The target is a volume per atom of 31.974 Å³ ± 0.020 Å³ for Cd4Te2SeS (P3m1). The required strain along [0001] under uniaxial stress is found from optB88-vdW runs in SIESTA 5.4.2. The accessible settings are restricted to -2, -1, 0, +1 and +2 %.

We begin at 0 % and obtain 32.082 Å³. Because stretching a crystal usually gives it more volume, a value that is too high points to −1 %. It gives 31.968 Å³. This meets the target of 31.974 Å³ within tolerance, ending the search after two runs. An exact 31.974 Å³ would follow at about −0.95 %, interpolated between runs.